The question is at which strain along [0001] under uniaxial stress the volume per atom of MoN (P6_3mc) reaches 10.219 Å³, within 0.006 Å³. Calculations with PBE in VASP 6.6.1 answer it. Calculations are available only at -1, 0, +1 and +2 %, so the answer must be chosen from these settings.

Starting at 0 % gives 10.133 Å³. Because stretching a crystal usually gives it more volume, a value that is too low calls for a move to +1 %. That setting gives 10.174 Å³. A straight line through the two latest results gives about +2.1 % for the target. The nearest available setting, +2 %, yields 10.217 Å³. The target of 10.219 Å³ is thereby reached within the tolerance, after three runs in total.

The table that follows gives each run in turn, from first to last.

| strain (%) | volume per atom (Å³) |
|---|---|
| 0 | 10.133 |
| 1 | 10.174 |
| 2 | 10.217 |